Setting the volume per atom of Al2Cu (I4/mcm) by biaxial strain in the (001) plane

Target: a volume per atom of 14.95 Å³ for Al2Cu (I4/mcm), to within 0.03 Å³, by varying the biaxial strain in the (001) plane. Calculations were done with r2SCAN in the unnamed code. The settings open to us are limited to 0, +0.8, +1.6 and +2.4 %.

The run at 0 % comes out at 14.40 Å³. At this stage the value is too low. Given that stretching a crystal usually gives it more volume, the next setting is +0.8 %, at 14.57 Å³. Drawing a straight line through the last two results suggests about +2.59 %. The nearest setting we can use is +2.4 %, giving 14.96 Å³. That falls within the tolerance, which ends the search after three runs.